The aim is to find the biaxial strain in the (0001) plane at which LaLuO3 (P3m1) has a volume per atom of 14.39 Å³, to within 0.02 Å³. Calculations use PBEsol in GPAW 26.7.0. Calculations can be done at 0, +1, +2 and +3 % only.

The first run, at 0 %, gives 14.27 Å³. So far the value is too low. We know that stretching a crystal usually gives it more volume. The search therefore moves to +2 % and obtains 14.49 Å³. From a straight line through the last two points, the target lies at about +1.1 %. The run at +1 % gives 14.38 Å³. This is within the tolerance, so the search ends.